The aim is to find, among 9 crystals of space group Cmmm, one whose maximum zone-centre phonon frequency without LO shift equals 838.1 cm⁻¹ within 20.0 cm⁻¹. Candidates are calculated one at a time with PET-OMAD-S, using UPET. Earlier calculations provide the mean nearest-neighbour distance of each candidate, listed as follows.

```
candidate  mean nearest-neighbour distance (Å)
TiAl2                                    2.705
HfSiO4                                   1.845
NbBiO4                                   2.038
BiVO4                                    1.941
TiWO4                                    1.972
Si3GeO8                                  1.781
HfTiS4                                   2.424
Ba3SrSi8                                 2.708
BaHfInSi2                                2.747
```

Earlier results for crystals of space group Cmmm show that those with a larger mean nearest-neighbour distance mostly have a lower maximum zone-centre phonon frequency without LO shift. This guides the choice of candidates.

For TiAl2, the first candidate, the maximum zone-centre phonon frequency without LO shift comes out as 345.6 cm⁻¹.

Since the result falls short of the target, the next candidate has a smaller mean nearest-neighbour distance. This is Si3GeO8 (1.781 Å), which gives 887.6 cm⁻¹.

A straight line through the last two results puts the target at a mean nearest-neighbour distance of about 1.865 Å. Of the remaining candidates, HfSiO4 comes nearest (1.845 Å), and it gives 848.3 cm⁻¹.

This crystal is therefore the one sought, found after three runs.